Goal: a mean nearest-neighbour distance of 1.5632 Å, to within 0.0300 Å. The candidates are 13 crystals of three elements. PET-OMAD-S calculations in UPET are run for one at a time. We already have the mean atomic mass for all candidates:

| candidate | mean atomic mass (u) |
|---|---|
| Ga2AsN (P-4m2) | 57.1 |
| ZrZnN2 (P3m1) | 46.2 |
| Sc3Ga2N5 (C2/m) | 34.4 |
| Ge3Sn4C (P-43m) | 88.1 |
| BC2N (Pmm2) | 12.2 |
| TiTa2Si6 (C222) | 64.3 |
| Ba2TeS (P4/mmm) | 108.6 |
| Ga3BiAs2 (I-4m2) | 94.7 |
| Be4CdS5 (R3m) | 30.9 |
| BaHg2As2 (I4/mmm) | 137.7 |
| Ti8CN3 (C222) | 36.4 |
| NbPbO3 (cubic perovskite) | 69.6 |
| Zr2HfB6 (R-3m) | 47.3 |

We can use a trend here. Earlier results for crystals of three elements show that the mean nearest-neighbour distance is mostly larger where the mean atomic mass is higher. This points to the next candidate. The first candidate is Ga3BiAs2. Its mean nearest-neighbour distance comes out at 2.5181 Å. That is too high. So a crystal with a lower mean atomic mass comes next: Be4CdS5, whose mean atomic mass is 30.9 u. It gives 2.1235 Å. Too high. We move to a lower mean atomic mass and pick BC2N (12.2 u). The result is 1.5435 Å. That is close enough to 1.5632 Å. The search ends after three runs.